# Which pressure brings the maximum zone-centre phonon frequency without LO shift of KPb2PCl2 (P-6m2) to its target value

Our aim was to locate the pressure at which KPb2PCl2 (P-6m2) has a maximum zone-centre phonon frequency without LO shift of 244.77 cm⁻¹, allowing a deviation of 3.00 cm⁻¹, and we did this through a series of PET-MAD-S 1.6 calculations in UPET. Our runs are restricted to 0, 2, 4, 6 and 8 GPa, which means any answer must come from among these points.

A first run at 0 GPa yielded 237.19 cm⁻¹. After the first run, made at an extreme of the range, came out too low, the direction of the search was fixed, and the following run at 4 GPa produced 260.40 cm⁻¹. A straight line through the last two runs reaches the target at about 1.3 GPa. The nearest available setting is 2 GPa, and the run there gave 250.09 cm⁻¹. The settings 0 GPa and 2 GPa are neighbours, and the target of 244.77 cm⁻¹ lies between their results, yet both miss it by more than the tolerance allows. The closest result came from 2 GPa, at 250.09 cm⁻¹, and a linear interpolation suggests the target would be reached at about 1.2 GPa.